Which of 10 films that contain silicon has a density of states near the Fermi level of 0.26 states/eV per atom, within 0.02 states/eV per atom? The density of states near the Fermi level is calculated for one candidate at a time with PBE in SIESTA.

The table below lists the mean nearest-neighbour distance of each candidate, taken from earlier calculations.

```
candidate	crystal structure	film	mean nearest-neighbour distance (Å)
Ti2SiGe3(100)	C2	6.4 Å	2.60
Ni4PtSi2Ge(100)	–	9 Å, Pt at the surface	2.35
Ni2Pd2Si3Ge(010)	–	11 Å, Ge at the surface	2.38
VSi2(0001)	P6_422	8.4 Å	2.49
TiSi(010)	–	8 Å, Ti at the surface	2.62
W3Mo3Si2Ge4(10-10)	–	8 Å, Si at the surface	2.51
Si2C(110)	Imma	7.6 Å	1.81
CoNi2Si3(001)	–	8 Å, Co at the surface	2.28
PtSi(010)	Pnma	5.4 Å	2.41
Ti2PdPtSi4(010)	–	13 Å, Pd at the surface	2.51
```

Among films that contain silicon, a larger mean nearest-neighbour distance has mostly gone with a higher density of states near the Fermi level in earlier results, and the search uses this as a guide.

First comes VSi2(0001), whose density of states near the Fermi level comes out as 1.00 states/eV per atom.

For Si2C(110), chosen for its smaller mean nearest-neighbour distance of 1.81 Å after a result that was too high, the calculation gives 0.25 states/eV per atom.

This is the crystal that was looked for, and the search ends here.